### Finding the pressure that gives ZnSiN2 (P-6m2) its target Fermi velocity

Task for ZnSiN2 (P-6m2): tune the pressure until the Fermi velocity hits 3.80 ×10⁵ m/s, within 0.02 ×10⁵ m/s. All runs use r2SCAN+rVV10 in VASP. The setup allows runs at 0, 1.5, 3 and 6 GPa and at no other settings.

We begin with 0 GPa, which yields 3.61 ×10⁵ m/s. The first run uses a setting at the edge of the range and falls short. With settings left on one side only, the search moves to 1.5 GPa, which yields 3.71 ×10⁵ m/s.

From the last two runs a straight line gives roughly 2.8 GPa. We take 3 GPa as the nearest setting. Result: 3.80 ×10⁵ m/s. That lies close enough to 3.80 ×10⁵ m/s, and the search ends after three runs.